**Progress on adjusting share of Cl replaced by Br to bring the formation energy of BeCl2 (Ibam) to a target value**

The question for BeCl2 (Ibam) is at which share of Cl replaced by Br its formation energy reaches -1.34 eV/atom, within 0.02 eV/atom. We answer it with rev-vdW-DF2 calculations in VASP 6.6.1. We can run the calculation at 0, 25, 50, 75 and 100 %, but not at settings between these values.

A first run at 50 % yields -1.41 eV/atom. The value is below the target. With only one point we cannot yet see the direction, so the next run was at 100 %, giving -1.25 eV/atom. From a linear estimate through the last two points, the target lies near 72 %. We ran the closest available setting, 75 %, and obtained -1.33 eV/atom. This is within the tolerance. The search ends at 75 %, with -1.33 eV/atom, after three runs in total.

For reference, all of these runs are collected in the following table in the order they were carried out.

```
share replaced (%)  formation energy (eV/atom)
50                                       -1.41
100                                      -1.25
75                                       -1.33
```